To find the share of P replaced by N that brings the density of Ga2AsP (P3m1) to 4.87 g/cm³ (within 0.04 g/cm³), I ran a series of PBE calculations in VASP 6.6.1. Runs are only possible at 0, 33.3, 66.7 and 100 %, so I'll stick to those.

My first run was at 66.7 %, which gives 5.17 g/cm³. This is above the target, but one run isn't enough to know where to go, so the second run was at 100 %, giving 5.45 g/cm³.

A straight line through the last two runs reaches the target at about 31 %. The nearest setting I can use is 33.3 %, which gives 4.88 g/cm³. That falls inside the tolerance, and the search took three runs in total.